# Pressure and the maximum zone-centre phonon frequency without LO shift of CdS (wurtzite): locating a target value

Exercise: at which pressure does the maximum zone-centre phonon frequency without LO shift of CdS (wurtzite) reach 302 cm⁻¹, within 1 cm⁻¹? We answer this with calculations using PBE in Quantum ESPRESSO 7.5. Calculations are available only at 0, 1, 2, 3 and 4 GPa.

First, a run at 1 GPa. This gives 289 cm⁻¹. Too low. With one point we cannot tell which way to move. So we try 3 GPa. The result is 302 cm⁻¹. This is within the tolerance, so the search ends.